### Screening crystals of three elements for a target effective hole mass

This search looks for an effective hole mass of 0.402 mₑ, within 0.060 mₑ, among 9 crystals of three elements. Each candidate is calculated in turn, using LDA in VASP. The structures used here come from an earlier relaxation with r2SCAN.

For each candidate, the minimum direct gap is known from earlier calculations. The table shows these values.

| candidate | structure | minimum direct gap (eV) |
|---|---|---|
| ZrCoBi | half-Heusler | 1.71 |
| LaNbO4 | P-4m2 | 2.04 |
| InAlN2 | P3m1 | 0.35 |
| ZrSiC2 | R3m | 0.97 |
| ZrGeO4 | Pmn2_1 | 1.95 |
| Al4AsP3 | Amm2 | 1.34 |
| YCuTe2 | I-42d | 1.27 |
| K3SiH7 | P4/mbm | 2.68 |
| ScInO3 | R32 | 3.07 |

For crystals of three elements, earlier results link the two properties. Those with a larger minimum direct gap mostly have a larger effective hole mass. The next candidate is chosen on this basis.

We start with YCuTe2. It gives 1.680 mₑ.

Above the target, so we move to a smaller minimum direct gap. InAlN2 has 0.35 eV and gives 0.402 mₑ.

The search is complete. This is the crystal it was looking for.